### A worked search: matching a target volume per atom among crystals of space group P3m1 that contain sulfur

Which of 13 crystals of space group P3m1 that contain sulfur has a volume per atom of 21.21 Å³, within 0.40 Å³? We calculate the volume per atom with AM05 in Quantum ESPRESSO, one candidate at a time. Before starting, it helps to list what we already know: the mean atomic mass of every candidate.

```
candidate   mean atomic mass (u)
Mg3HgSeS3                   56.1
MgHgS2                      72.3
Cd6TeS5                     80.2
Be2Hg2SeS3                  74.3
Be3HgSeS3                   50.3
Cd3HgSeS3                   89.1
Mg2Hg2SeS3                  78.1
Cd2HgSeS2                   94.8
CdZnS2                      60.5
Cd2Hg2SeS3                 100.1
Zn2Hg2SeS3                  88.4
MgCdS2                      50.2
ZnBeS2                      34.6
```

Earlier results for crystals of space group P3m1 that contain sulfur show that those with a higher mean atomic mass mostly have a larger volume per atom. We can use this to guide our choice.

The first candidate is Mg3HgSeS3, and its volume per atom comes out as 24.38 Å³. Too high. The next candidate should have a lower mean atomic mass, so we take ZnBeS2, at 34.6 u, and get 16.75 Å³. A linear estimate from the last two results suggests a mean atomic mass of about 47.2 u. Among the crystals still left, MgCdS2 is nearest, at 50.2 u. Its result is 23.92 Å³. The search is now finished, and it has not found the crystal we were after. From the rule behind the search and the values computed so far, the mean atomic mass should fall between 34.6 u and 50.2 u. Checking the remaining candidates shows that none of them is in this range. The nearest result came from MgCdS2, at 23.92 Å³.